Goal: a mean nearest-neighbour distance of 1.994 Å for Zr3TiO8 (I-42m), within 0.001 Å, by choosing the biaxial strain in the (001) plane. Method: rigid-ion Morse, run in LAMMPS. Only the settings -1.5, -0.75, 0, +0.75 and +1.5 % are open to us.

The starting point is 0 %. There the value is 1.987 Å.

At this point the value is too low. A known fact helps here: stretching a crystal usually moves its atoms apart. It points the search toward +0.75 %. The value for +0.75 % is 1.994 Å. The target was 1.994 Å. This result lies within the tolerance, so we stop after two runs.